The task is to determine the biaxial strain in the (001) plane that brings the volume per atom of NaYBi (I4/mmm) to 28.167 Å³ ± 0.100 Å³, by calculations with PBE in VASP 6.6.1. Results can be obtained at -4.5, -3, -1.5 and 0 %, but not at intermediate settings.

The search begins at 0 %, which gives 29.572 Å³.

The value so far is too high. Since stretching a crystal usually gives it more volume, the next setting is -3 %. It gives 28.172 Å³. The target was 28.167 Å³. This result is within the tolerance, so no further run is needed.